At which biaxial strain in the (001) plane does the volume per atom of LiMnAs (P4/nmm) reach 16.88 Å³, within 0.02 Å³? To answer this, calculations with PBEsol in GPAW are run at several settings. In answering it, we can draw only on calculations at -0.5, 0, +0.5 and +1 %, the settings at which runs are possible.

A first calculation at 0 % returns 16.77 Å³. The result up to this point is too low. It is known that stretching a crystal usually gives it more volume, so the setting has to be shifted accordingly, and with +1 % the calculation gives 16.99 Å³.

If the last two results are joined by a straight line, the target falls at about +0.50 %. The closest setting on offer is +0.5 %, which gives 16.88 Å³. This meets the target of 16.88 Å³ within the tolerance, and so the search is finished.